## Target electron affinity of PtS2 (CdI2 type): search over number of layers

Calculations with PBE in CP2K were used to determine the number of layers at which the electron affinity of PtS2 (CdI2 type) reaches 4.66 eV, within 0.02 eV. The structures used here were obtained beforehand by relaxation with rev-vdW-DF2. No settings other than 1, 2, 3 and 4 layers were considered in the calculations.

The search is started at 4 layers, where 4.83 eV is obtained.

The extreme setting used first gave too high a value. Consequently, only the settings on one side were left to be tried, and the run with 2 layers followed, yielding 4.67 eV.

This value lies within the tolerance, so the search was concluded after two runs.